Among 13 crystals that contain aluminium, I looked for one with a band gap of 1.8 eV within 0.2 eV, calculating the band gap with optB88-vdW in CP2K for one candidate at a time. Before these calculations, I had relaxed all structures with PBEsol.

The table below gives the known mean atomic mass of every candidate.

```
candidate	mean atomic mass (u)
AlRe3 (R-3m)	146.40
Al7GaSb4As4 (Cm)	65.33
KAlSiO4 (P6_3)	22.59
AlTlAsP (P3m1)	84.31
AlAs (wurtzite)	50.95
GaAlAs2 (P-4m2)	61.64
AlP (wurtzite)	28.98
AlW3 (R-3m)	144.63
LiAl2Ir (Heusler)	63.28
ScAlN2 (R3m)	24.99
Nb6AlAs (Pm-3)	82.42
AlRu4Si3 (Im-3m)	64.44
AlN (wurtzite)	20.49
```

Within crystals that contain aluminium, earlier calculations show that the band gap mostly moves against the mean atomic mass, such that a higher mean atomic mass means a smaller band gap. The search followed this trend.

My first calculation was for AlRe3, giving 0.0 eV.

Since the result is below the target, the next candidate was Nb6AlAs, with a lower mean atomic mass of 82.42 u. This gave 0.0 eV.

The result lies below the target, which calls for a lower mean atomic mass. I took AlAs, at 50.95 u, and its calculation gave 1.9 eV.

This crystal is therefore the one I was looking for.